# Matching a desired formation energy within crystals that contain zirconium

The aim is to identify, from 11 crystals that contain zirconium, a crystal whose formation energy equals −1.5327 eV/atom with a tolerance of 0.0400 eV/atom. Candidates are calculated one after another with PET-OMat-S in UPET 0.3.1.

The candidates are listed below together with their mean nearest-neighbour distance, as obtained in earlier calculations.

```
candidate             mean nearest-neighbour distance (Å)
ZrCoP (half-Heusler)                                 2.46
ZrCo6Si2Ge4 (P-6m2)                                  2.42
ZrTiSiGe (P2_1)                                      2.57
ZrAl2Cu (P4/nmm)                                     2.73
Zr3CN2 (P-6m2)                                       2.30
LiZrTa (P6_3/mmc)                                    2.75
ZrTi6PtSi8 (Pm)                                      2.50
ZrNbC2 (P4/mmm)                                      2.29
Zr2NbN3 (Immm)                                       2.26
Li5ZrP3 (C2/c)                                       2.54
ZrHf4Ta3Si8 (Pmm2)                                   2.66
```

Previous results for crystals that contain zirconium reveal a positive correlation: those with a larger mean nearest-neighbour distance mostly exhibit a higher formation energy. This informs the order of evaluation.

The search starts with ZrHf4Ta3Si8, yielding −0.3752 eV/atom. As this exceeds the target, a crystal with a smaller mean nearest-neighbour distance is chosen next: ZrNbC2, with 2.29 Å, which gives −0.7281 eV/atom. The result is above the target, so Zr2NbN3, with a smaller mean nearest-neighbour distance of 2.26 Å, is calculated next and gives −1.5340 eV/atom. The target is reproduced within the tolerance, and this crystal is accordingly selected.